The question here is what thickness of a film with (10-10) faces brings the ionisation energy of CsRbCl2 (P-3m1) to 6.03 eV, to within 0.01 eV. Calculations with PBEsol in Quantum ESPRESSO answer it. The runs are limited to the following settings: 4, 8, 12 and 16 Å.

Starting at 8 Å gives 6.27 eV. Above target. To see which way to go, the next run is at 16 Å, with 6.29 eV. The result got worse, so the next run is on the other side, at 4 Å, with 6.04 eV. Good enough. The search ends here, after three runs in total.